Finding a target formation energy among crystals that contain potassium

Among 11 crystals that contain potassium, one with a formation energy of -1.575 eV/atom (tolerance 0.090 eV/atom) is wanted. Candidates are calculated singly with PET-MAD-S 1.6 in UPET 0.3.1.

The mean atomic mass is available for each candidate beforehand:

```
candidate         structure  mean atomic mass (u)
K6TaNbSe8                R3                 71.26
KYF4                   R-3m                 34.00
KTa2AgS6               Cmmm                 70.12
K2Na3F5              I4/mmm                 24.22
KHF2                   R-3m                 19.53
KPtF3      cubic perovskite                 58.23
K9Te3H2F              P-3m1                 50.38
K2GeF6                P-3m1                 29.42
K3Li3AsP                R3m                 30.50
KPbIBrCl               Pmmm                 97.71
K2MgCl2F2            I4/mmm                 30.20
```

For crystals that contain potassium, earlier results link a higher mean atomic mass to a higher formation energy in most cases. This trend guides which candidate is tried next. The search begins with K2GeF6, whose formation energy is -3.023 eV/atom. Below the target, so the search turns to a higher mean atomic mass. KPtF3, at 58.23 u, yields -1.788 eV/atom. A straight line through the two latest results suggests a mean atomic mass of about 63.20 u. The next run is for KTa2AgS6, at 70.12 u, and gives -0.886 eV/atom. The search ends here without a match. The results so far and the search rule put the wanted crystal at a mean atomic mass between 58.23 u and 70.12 u, but none of the untried candidates falls in that range. The closest result was that of KPtF3, at -1.788 eV/atom.